## Finding a crystal with a set band gap among crystals that contain aluminium

Which of 14 crystals that contain aluminium has a band gap of 5.726 eV, within 0.200 eV? Candidates are calculated one at a time, using revPBE in Quantum ESPRESSO. All crystal structures come from an earlier relaxation with PBEsol. The table below gives the known mean atomic mass of each candidate.

| candidate | structure | mean atomic mass (u) |
|---|---|---|
| AlGa2N3 | P6_3mc | 34.7 |
| AlGaAu6F12 | R-3m | 75.3 |
| Al2SbP | P-4m2 | 51.7 |
| LaYAl2O6 | R32 | 37.8 |
| BaAlAsO3F2 | P-62c | 40.7 |
| YAl2Ru3 | P6/mmm | 74.3 |
| NaAlSi2O6 | C2/c | 20.2 |
| LiAlSi2O6 | C2/c | 18.6 |
| LaAl2BiO6 | I-42m | 49.8 |
| ScAlInN3 | Imm2 | 38.1 |
| Al2B2SbN3 | P3m1 | 29.9 |
| Ta3AlRu8 | R3m | 114.9 |
| Al3Sb2P | I-4m2 | 59.2 |
| Al3InCu2 | Fmm2 | 53.8 |

Among crystals that contain aluminium, a higher mean atomic mass mostly goes with a smaller band gap. Earlier results show this. The choice of candidate follows it.

1. The first candidate is YAl2Ru3. Its band gap comes out at 0.000 eV.
2. Too low. NaAlSi2O6, with a lower mean atomic mass of 20.2 u, comes next. It yields 5.627 eV.

This is the crystal sought. The search ends.